Among 14 crystals that contain hafnium, we want one whose effective electron mass is 0.62 mₑ, within 0.06 mₑ. The effective electron mass is calculated for each candidate in turn, with revPBE in SIESTA 5.4.2. From earlier calculations, the candidates have the following values of band gap:

| candidate | structure | band gap (eV) |
|---|---|---|
| Hf2SN2 | P6_3/mmc | 0.890 |
| Hf3SiO8 | Immm | 2.630 |
| Ba2HfTiO6 | P4/mmm | 2.231 |
| ZrHf2N4 | spinel | 0.831 |
| HfCdSi2O7 | C2 | 3.680 |
| HfGeO4 | Cmmm | 1.221 |
| ZrHf3O8 | P-43m | 4.301 |
| Zr2HfO6 | C2 | 4.783 |
| Zr5HfN8 | R-3m | 0.662 |
| Hf2SiPbO8 | I-4m2 | 1.653 |
| HfTiN2F2 | P-4m2 | 2.209 |
| HfSi3O8 | P2/m | 1.778 |
| HfP2S6 | Fdd2 | 2.289 |
| Sr2HfSnN4 | C2/m | 0.950 |

The choice is guided by earlier results for crystals that contain hafnium, where a larger band gap usually came with a larger effective electron mass. For the first candidate, Hf3SiO8, the effective electron mass is 0.72 mₑ. Too high. Next is HfP2S6, whose band gap is smaller at 2.289 eV, and it gives 1.65 mₑ. Against the rule of thumb, HfP2S6 ends up further from the target. Band gap is only part of the picture, so the search goes on. Since the value is too high, we try Zr5HfN8, which has a smaller band gap of 0.662 eV. Result: 0.27 mₑ. The straight line through the two most recent results hits the target at about 1.075 eV in band gap. Nearest remaining is Sr2HfSnN4, at 0.950 eV, giving 0.18 mₑ. That went the wrong way. Sr2HfSnN4 does not follow the rule of thumb, which tells us band gap is not all that counts. On with the search. We fell short, so the next pick has a larger band gap. That is Hf2SiPbO8, with 1.653 eV, giving 0.59 mₑ. So this is the one, and the search ends here.